## Dependence of the mean nearest-neighbour distance of MoS2 (single layer) on the biaxial strain in its plane

At what biaxial strain in its plane does the mean nearest-neighbour distance of MoS2 (single layer) come to 2.420 Å, within 0.001 Å? To find out, calculations were run with PBEsol in VASP. Calculations are available only at the settings 0, +1, +2 and +4 %.

Starting at 0 %, the calculation produces 2.391 Å.

At this stage the value was too low. It is known that stretching a crystal usually moves its atoms apart. The search therefore turned to +1 %, and the result was 2.398 Å.

A linear estimate from the last two results places the target near +4.1 %. The closest setting that can be used is +4 %, and it yields 2.420 Å.

Since this value is within the tolerance of the target value, no further runs are needed.

The complete sequence of runs is shown in the table that follows, from first to last.

```
strain (%)	mean nearest-neighbour distance (Å)
0	2.391
1	2.398
4	2.420
```